A target minimum direct gap among crystals of space group Cmmm

Which of 10 crystals of space group Cmmm has a minimum direct gap of 2.65 eV, within 0.10 eV? I calculate the minimum direct gap with PBEsol in PySCF, one candidate at a time. All structures come from an earlier relaxation with r2SCAN.

As a guide, here is the known mean atomic mass of each candidate.

| candidate | mean atomic mass (u) |
|---|---|
| BaCaZr2O6 | 46 |
| Sc3GaN4 | 33 |
| Sc3AlN4 | 27 |
| Si2GeSnO8 | 31 |
| SrCaZr2O6 | 41 |
| La4TeSO4 | 78 |
| HfSi2SnO8 | 40 |
| Sc3InN4 | 38 |
| Si2SnPbO8 | 43 |
| CaZr2PbO6 | 53 |

Among crystals of space group Cmmm, a higher mean atomic mass mostly goes with a larger minimum direct gap, as earlier results show. This tells me which candidate to try. My first calculation is for SrCaZr2O6, and it gives 3.27 eV. Too high, so the next candidate should have a lower mean atomic mass. I pick Si2GeSnO8, with 31 u, which gives 2.41 eV. From the last two results, a straight line suggests a mean atomic mass near 34 u. I take Sc3GaN4, the nearest of those left at 33 u, and obtain 0.42 eV. The result for Sc3GaN4 moved away from the target, against the rule of thumb, so the mean atomic mass is not all that counts. I carry on with the search. To bring the value up, I go to a crystal with a higher mean atomic mass: HfSi2SnO8 (40 u). It gives 2.72 eV. This candidate is the one I wanted, found after four runs.